We're looking through 10 films that contain titanium for a density of states near the Fermi level of 0.330 states/eV per atom, with a tolerance of 0.030 states/eV per atom. The density of states near the Fermi level of each candidate is calculated with PBE in VASP as we go.

So we start from what earlier calculations give for the mean nearest-neighbour distance of each candidate:

```
candidate       crystal structure                     film  mean nearest-neighbour distance (Å)
TiMoGe2(010)                P-6m2                    6.1 Å                               2.5431
Hf2TiN3(10-10)              P-3m1                    5.5 Å                               2.0259
Ti2CN(110)                 P4/mmm                   10.7 Å                               2.0756
TiTaSi2(100)                 Immm                    3.6 Å                               2.5524
Ti2NbN3(001)                 Immm                   13.7 Å                               2.0998
TiIrSi2(100)               Pmn2_1                    5.9 Å                               2.4732
Ti4AlSi3(001)                   –  10 Å, Al at the surface                               2.5027
Ti3AlGaSn(001)                  –  14 Å, Sn at the surface                               2.7642
TiSi(100)                       –  10 Å, Si at the surface                               2.4637
ZrTiC2(11-20)                R-3m                    9.6 Å                               2.1258
```

Here is what guides the choice: among films that contain titanium, a larger mean nearest-neighbour distance mostly goes with a higher density of states near the Fermi level, going by earlier results.

Starting with Ti4AlSi3(001), we get a density of states near the Fermi level of 0.777 states/eV per atom. The value is too high. A crystal with a smaller mean nearest-neighbour distance is taken next, Ti2CN(110) (2.0756 Å), and gives 0.321 states/eV per atom. This is the crystal that meets 0.330 states/eV per atom, and we stop.